Target: a band gap of 1.890 eV, within 0.090 eV. The candidates are 11 crystals that contain lead. Their band gap is calculated one by one with PBEsol in ABINIT 10.8.3. The crystal structures were relaxed beforehand with PBE.

The table below gives the known mean atomic mass of each candidate.

| candidate | structure | mean atomic mass (u) |
|---|---|---|
| Pb2TeS | Pm | 144 |
| ZrPbS3 | P4mm | 79 |
| SnPbTeS | Pm | 121 |
| PbZrO3 | Amm2 | 69 |
| SrSnPb2 | P4/mmm | 155 |
| TiSnPb2O6 | I4/m | 68 |
| SrPb3 | Cu3Au type | 177 |
| HfPbSbN | P3m1 | 130 |
| CsPbCl3 | cubic perovskite | 89 |
| PbSb2O6 | P-31m | 61 |
| PbSbAsO6 | P312 | 56 |

Among crystals that contain lead, a higher mean atomic mass mostly goes with a smaller band gap. Earlier results show this. The choice of candidate follows from it.

A first calculation for HfPbSbN gives 0.000 eV.

The value falls short. A lower mean atomic mass should help. PbSbAsO6 has 56 u and gives 1.920 eV.

The match is found. The search ends here, after two runs.